Which thickness of a film with (11-20) faces brings the electron affinity of MgZnO2 (R-3m) to 4.07 eV, within 0.02 eV? Calculations with PBEsol, done in VASP 6.6.1, settle this. The available settings are 4.5, 6, 7.5 and 9 Å. No other setting can be run.

First run at 9 Å. Result: 3.74 eV.

The value from the first run is too low. That run used an extreme setting, so only one direction is left. We take 7.5 Å next. The result is 3.82 eV.

Right direction, too short a step. Next run further on, at 4.5 Å: 4.07 eV.

The target 4.07 eV is met within the tolerance. The search ends here.